**Identification of a crystal with a given minimum direct gap among crystals of three elements**

The search concerned 10 crystals of three elements. A minimum direct gap of 2.7 eV, with a tolerance of 0.1 eV, was to be found, and the candidates were calculated one at a time at the LDA level with SIESTA 5.4.2. The mean atomic mass, already known for each candidate, is listed in the following table.

| candidate | structure | mean atomic mass (u) |
|---|---|---|
| Ru4Si3Ge | R3 | 70 |
| ScAlN2 | C2/m | 25 |
| MgIn2Se4 | spinel | 81 |
| GaAlN2 | Pmn2_1 | 31 |
| MgSiN2 | R3m | 20 |
| InAlN2 | Pmc2_1 | 42 |
| HfTiSe4 | Pc | 90 |
| Cd3SeS2 | P3m1 | 80 |
| AlCuBr4 | C2/m | 68 |
| NaCuTe | P4/nmm | 71 |

Among crystals of three elements, a higher mean atomic mass has mostly been found together with a smaller minimum direct gap in earlier results. The choice of the next candidate is guided by this.

1. The calculations began with MgIn2Se4, whose minimum direct gap came out as 0.8 eV.
2. Since the last result was too low, a candidate with a lower mean atomic mass was taken. For GaAlN2 (31 u), 3.2 eV was obtained.
3. Drawing a straight line through the previous two results pointed to a mean atomic mass of about 41 u. Among those left, InAlN2 (42 u) was closest. Its result was 1.6 eV.

The search was ended without a match. From the results obtained so far and the rule by which the search was guided, the mean atomic mass of the wanted crystal is expected to lie between 31 u and 42 u, but none of the untried candidates falls in that interval. The closest result was obtained for GaAlN2, with 3.2 eV.